### Finding the strain along [010] under uniaxial stress at which BiSI (Pnma) reaches a target volume per atom

Which strain along [010] under uniaxial stress gives BiSI (Pnma) a volume per atom of 29.76 Å³? We accept results within 0.01 Å³. The calculations use the unnamed code with PBE+D3(BJ). The available settings are -1.5, 0, +1.5 and +3 %. Runs at any other setting are not possible.

The first run, at 0 %, gives 29.86 Å³. With the value too high, and knowing that stretching a crystal usually gives it more volume, we choose -1.5 %. This run gives 29.76 Å³. The result lies within the tolerance of the target value. We stop.